At which share of Sn replaced by Si does the volume per atom of Li2SnF6 (P321) reach 9.480 Å³, within 0.080 Å³? We answer this with r2SCAN+D3(BJ) calculations in the unnamed code. We can run the calculations only at 0, 33.3, 66.7 and 100 %.

We begin with 33.3 %, which gives 10.565 Å³. Since the value is too high and one point gives no direction, we add a run at 0 %, which yields 11.077 Å³. Since that step goes the wrong way, we try 66.7 %, on the other side, which gives 10.011 Å³. A straight line through the last two points meets the target at roughly 100 %. At 100 %, the nearest setting, we get 9.456 Å³. This meets the target of 9.480 Å³ within the tolerance, which ends the search after four runs.

The table gives the full list of runs in the order in which they were made.

```
share replaced (%)  volume per atom (Å³)
33.3                              10.565
0                                 11.077
66.7                              10.011
100                                9.456
```